Results of the mean nearest-neighbour distance search over crystals of space group P31m

To find which of 17 crystals of space group P31m reaches a mean nearest-neighbour distance of 2.48 Å (within 0.04 Å), I calculated candidates one after the other using LAK in VASP. Each candidate's mean atomic mass was known in advance:

| candidate | mean atomic mass (u) |
|---|---|
| Al6AsN5 | 25.57 |
| Ga3B2SbAs3N3 | 51.61 |
| Mg3Cd3Se5S | 69.76 |
| ScAl2In3N6 | 43.95 |
| Al2GaB3N6 | 20.01 |
| Sc6AsN5 | 34.56 |
| Al6P5N | 27.56 |
| ScAl2B3N6 | 17.95 |
| ScAl2Ga3N6 | 32.68 |
| Al3Ga2InP6 | 43.42 |
| Li2Al3AgTe6 | 80.69 |
| Al3Ga2InN6 | 34.94 |
| In6AsN5 | 69.49 |
| Y3Al2InN6 | 43.30 |
| Mg3Cd3SeS5 | 54.12 |
| AlGa2B3N6 | 23.57 |
| Al2Ga3InN6 | 38.50 |

To choose, I relied on what earlier results show for crystals of space group P31m: where the mean atomic mass is higher, the mean nearest-neighbour distance is mostly larger too.

First up was Al6AsN5, with a result of 1.94 Å.

That is too low, so the next candidate needed a higher mean atomic mass: Mg3Cd3SeS5, with 54.12 u. It gave 2.50 Å.

Since this is within the tolerance, this crystal is the answer, found after two runs.